Calculations with PBEsol in VASP were made to find at which strain along [0001] under uniaxial stress the mean nearest-neighbour distance of Cd8Te5S3 (P3m1) would come to 2.6559 Å, with a tolerance of 0.0008 Å. Calculations could be performed at -1, 0, +1 and +2 %, and at these settings alone.

The first run, at -1 %, gave 2.6467 Å. The value obtained so far was too low. Since stretching a crystal usually moves its atoms apart, the next run used 0 %, which gave 2.6499 Å. A linear estimate from the last two runs placed the target near +1.9 %. The run was made at the nearest available setting, +2 %, and gave 2.6575 Å. With the target between the values at 0 % and +2 %, the search continued at +1 %, in between, where it gave 2.6536 Å. Neither of the neighbouring settings +1 % and +2 % gave a result within the tolerance, although the target of 2.6559 Å lay between them. Of the two, +2 % was closer, with 2.6575 Å. By a straight line between the results, the target corresponded to about +1.6 %.